At what biaxial strain in the (0001) plane does the density of ZrWC2 (P-6m2) reach 10.62 g/cm³, within 0.04 g/cm³? To be settled by PBEsol calculations in the unnamed code. We are restricted to -2, -1, 0, +1 and +2 %. Any other setting cannot be run.

Began at 0 % and got 10.77 g/cm³. The result is too high, and stretching a crystal usually lowers its density. Moved to +1 % accordingly, which gives 10.60 g/cm³.

Inside the tolerance, so search finished. Total: two runs. An interpolation between the runs puts the exact value of 10.62 g/cm³ at about +0.88 %.